At which biaxial strain in its plane does the mean nearest-neighbour distance of GeSb2Te2Se2 (single layer) reach 2.853 Å, within 0.001 Å? This is answered by calculations with PBEsol in GPAW. Runs can be carried out at -1.5, -0.75, 0, +0.75 and +1.5 %, and at no other setting.

The search starts at -0.75 %. The result there is 2.833 Å.
The current value is too low, and stretching a crystal usually moves its atoms apart. Accordingly, 0 % is chosen next. It gives 2.840 Å.
A straight line through the last two points puts the target near +1.39 %. We run at +1.5 %, the nearest available setting, and obtain 2.853 Å.
Since this value is within the tolerance, no further run is needed. In total, the search took three runs.